I searched 16 crystals that contain nitrogen for a band gap of 2.269 eV, allowing 0.100 eV. The calculations were made with MS2 in GPAW, one candidate after another.

As a starting point, here are the mean nearest-neighbour distances of the candidates from earlier calculations.

```
candidate	structure	mean nearest-neighbour distance (Å)
Si3N4	Fd-3m	1.809
BC2N	P222_1	1.546
ScAl2GaN4	P4mm	2.013
ScCuNF	P3m1	1.943
AlBN2	P-4m2	1.692
InN	zinc blende	2.161
Ga3InAs2N2	Pm	2.122
ZrN	rock salt	2.283
GaBN2	P3m1	1.656
BN	NiAs type	1.746
ScN	P6_3/mmc	2.146
Be2GaN2Cl	P-6m2	1.905
NbN	rock salt	2.195
LuN	rock salt	2.355
ScInN2	P3m1	2.120
Al4CN2O	I-42m	1.911
```

Earlier results for crystals that contain nitrogen show that those with a larger mean nearest-neighbour distance mostly have a smaller band gap. I used this to guide the choice of candidates.

I began with ScInN2, whose band gap came out as 1.436 eV.

That is too low, so I took a crystal with a smaller mean nearest-neighbour distance next: ScCuNF, with a mean nearest-neighbour distance of 1.943 Å. It gave 0.944 eV.

The value for ScCuNF departed from the target rather than approaching it. The mean nearest-neighbour distance therefore cannot be all that matters, but the search continued. As the value was too low, I moved to AlBN2, whose mean nearest-neighbour distance of 1.692 Å is smaller. It gave 3.471 eV.

On a straight line through the two latest results, the target corresponds to a mean nearest-neighbour distance of about 1.811 Å. Among the remaining crystals, Si3N4 is closest at 1.809 Å. It gave 3.813 eV.

Contrary to the rule of thumb, Si3N4 moved the result away from the target. The mean nearest-neighbour distance clearly does not decide the matter alone, and the search went on. To bring the value down, the next crystal needed a larger mean nearest-neighbour distance. I took Al4CN2O, with 1.911 Å, and the result was 2.258 eV.

This is the crystal I was looking for, so the search ends here.